# Finding a match for a given formation energy in crystals of space group C2/m

Which of these 11 crystals of space group C2/m has a formation energy of −0.8135 eV/atom, within 0.0700 eV/atom? We calculate the formation energy one candidate at a time, using SevenNet-l3i5 in SevenNet. Earlier runs already give the mean nearest-neighbour distance for all candidates. See the table.

```
candidate   mean nearest-neighbour distance (Å)
IrGe                                     2.5296
Pb2SeS                                   3.0351
FeRu                                     2.5282
Ta3WC4                                   2.2118
HfNb2C3                                  2.2523
CoPd2Rh                                  2.6831
NaLi2Rh3O6                               2.1163
Y4SbClO4                                 2.4230
CoPt2Rh                                  2.6789
CoNi2Rh                                  2.4911
AlInCu2O4                                1.9089
```

Earlier results on crystals of space group C2/m are used here. In that group, the formation energy is mostly higher where the mean nearest-neighbour distance is larger. We start with FeRu. Result: 0.0371 eV/atom. Too high, so we look for a smaller mean nearest-neighbour distance. Ta3WC4 has 2.2118 Å. It gives −0.4148 eV/atom. A linear estimate puts the target at about 1.9326 Å in mean nearest-neighbour distance. The nearest candidate left is AlInCu2O4, with 1.9089 Å. Result: −1.5602 eV/atom. The last two results, on a straight line, point to a mean nearest-neighbour distance of about 2.1064 Å. NaLi2Rh3O6 (2.1163 Å) is nearest and gives −1.1691 eV/atom. Summary after four runs: the wanted crystal should have a mean nearest-neighbour distance from 2.1163 Å to 2.2118 Å. This estimate comes from the results and the search rule. No remaining candidate fits the interval. The best result was −1.1691 eV/atom, for NaLi2Rh3O6.